This entry determines, by SevenNet-0 calculations in SevenNet, the biaxial strain in the (001) plane at which CaSe (rock salt) attains a density of 3.80 g/cm³ within 0.01 g/cm³. Only the settings -1.2, 0, +1.2 and +2.4 % are open to calculation.

I start at +2.4 % and obtain 3.60 g/cm³.

I next try 0 %, because the current value is too low and stretching a crystal usually lowers its density. The run gives 3.73 g/cm³.

A linear estimate from the last two runs puts the target near −1.3 %. I run at −1.2 %, the closest available setting, and get 3.79 g/cm³.

This result lies close enough to 3.80 g/cm³, and the search ends after three runs.